HfMnBr2O2 (Pmm2): solving for the strain along [010] under uniaxial stress at a wanted band gap

Calculations with vdW-DF-C09 in SIESTA 5.4.2 were used to find the strain along [010] under uniaxial stress at which the band gap of HfMnBr2O2 (Pmm2) is 1.630 eV, within 0.007 eV. Structures were not relaxed at this level but taken from a rev-vdW-DF2 relaxation. The setting can only take the values 0, +1.2, +2.4 and +3.6 %.

A first run at 0 % yields 1.677 eV. Too high at the extreme setting means the remaining settings are all on one side. The next run uses +1.2 % and returns 1.633 eV. That is close enough to 1.630 eV to be within the tolerance, so no further runs are needed.